Which of 15 crystals that contain lithium has a shear modulus of 88 GPa, within 2 GPa? The shear modulus is calculated for one candidate at a time, with SevenNet-0 in SevenNet 0.13.0. We start from earlier calculations. They give the following formation energy for the candidates.

```
candidate     structure  formation energy (eV/atom)
Li2Ga2TeSe3          C2                     −0.8414
LiSc2NbO6            Pm                     −2.9566
LiTaO3             R-3c                     −2.7332
Li2Cu4BiAsO8       P4mm                     −1.0827
LiSc2Co         Heusler                     −0.1691
LiAlSe2             R3m                     −1.0013
LiLaSb2          P4/nmm                     −0.9245
LiAgF2           P4/mmm                     −1.7802
LiAgCl2          Pmn2_1                     −1.2047
LiY3Zn2Pd2         R-3m                     −0.4227
Li2NbBiO6           R-3                     −1.8348
LiSn2BiO6            R3                     −1.5907
Na2Li2SeS           R3m                     −1.1172
SrLi2TaNbO7      P4/mmm                     −2.7403
Na5Li3HfO6           R3                     −1.9425
```

We can use a trend here. Earlier results for crystals that contain lithium show that the shear modulus is mostly lower where the formation energy is higher. This points to the next candidate.

The search begins with LiSc2Co. It gives 16 GPa. That is too low. So a crystal with a lower formation energy comes next: LiTaO3, whose formation energy is −2.7332 eV/atom. It gives 87 GPa. The result matches 88 GPa within the tolerance. The search among the crystals stops here.